Here is a search problem. For TiWGe (P-62m), at which biaxial strain in the (11-20) plane does the in-plane stress come to 2.78 GPa within 0.30 GPa? The runs use MACE-MPA-0 in MACE. For this exercise, a calculation can be done at -1, -0.5, +0.5 and +1 %, but not in between or beyond these values.

We start at +0.5 %. The result is 1.38 GPa.

The current value is too low, and more stretching needs more tensile stress. Both together point to +1 % as the next setting. Running it gives 2.69 GPa. We are within the tolerance now, and the search stops.